# Picking a crystal by its density of states near the Fermi level among crystals that contain germanium

The task: find, among 13 crystals that contain germanium, a crystal whose density of states near the Fermi level is 0.25 states/eV per atom within 0.02 states/eV per atom. We run PBE in PySCF, one candidate at a time. The atoms sit where a prior r2SCAN relaxation put them.

This table gives the known mean atomic mass for every candidate.

```
candidate	structure	mean atomic mass (u)
Ge4SnPb	I-4m2	103
SiGe2	I4/mmm	58
PdPt3Si3Ge	Pm	106
GeSnPb3	Cm	163
Ge5Sn3	Pm	90
Ge3C	P6_3mc	57
GeSnPb4	P3m1	170
SiGe2C	P-4m2	46
SiGe5Sn2	P3m1	79
Ge7Pb	Pmm2	89
HfRhGe	P-62m	118
Ge5Pb3	Pm	123
Ta3Ge5	P4/mmm	113
```

We can use what is known for crystals that contain germanium. In earlier results, those with a higher mean atomic mass mostly had a higher density of states near the Fermi level, so that is how we pick.

The first candidate is SiGe5Sn2, and its density of states near the Fermi level comes out as 0.10 states/eV per atom. Too low, which points to a higher mean atomic mass. Ge4SnPb, at 103 u, gives 0.12 states/eV per atom. Since that is too low, we choose Ge5Pb3, with a higher mean atomic mass of 123 u, and obtain 0.31 states/eV per atom. The linear estimate from the last two results is a mean atomic mass of about 117 u. Of those left, HfRhGe is nearest at 118 u: 0.66 states/eV per atom. Against the rule of thumb, HfRhGe landed further from the target. The mean atomic mass clearly is not the whole story, so we keep going. Since that is too high, we choose PdPt3Si3Ge, with a lower mean atomic mass of 106 u, and obtain 0.25 states/eV per atom. So this crystal is the one we were looking for.